## Finding a target maximum atomic spin moment among crystals of space group Cm

Among 8 crystals of space group Cm, we seek one whose maximum atomic spin moment is 2.35 μB, to within 0.08 μB. Runs in SIESTA 5.4.2 with PBE give the maximum atomic spin moment candidate by candidate. Structure relaxation precedes these calculations and uses PBEsol.

The table lists the density of states near the Fermi level of every candidate, taken from earlier calculations.

| candidate | DOS within 0.2 eV of the Fermi level (states/eV per atom) |
|---|---|
| LaTi2RuO6 | 0.2 |
| CdCu4O5 | 1.0 |
| CdCo4O5 | 0.9 |
| Fe2Ni2Pt | 0.9 |
| CrW2MoN4 | 0.6 |
| CoNiPt2 | 1.1 |
| CoRu | 1.3 |
| VMnAg5 | 0.8 |

For crystals of space group Cm, earlier results link a higher density of states near the Fermi level to a smaller maximum atomic spin moment in most cases. The search uses this to pick candidates. The first candidate is CoRu, with a maximum atomic spin moment of 0.84 μB. Since the value is too low, we choose CdCo4O5, whose density of states near the Fermi level is lower at 0.9 states/eV per atom. Its result is 2.38 μB. The result matches the target of 2.35 μB within the tolerance. This is the crystal the search looks for.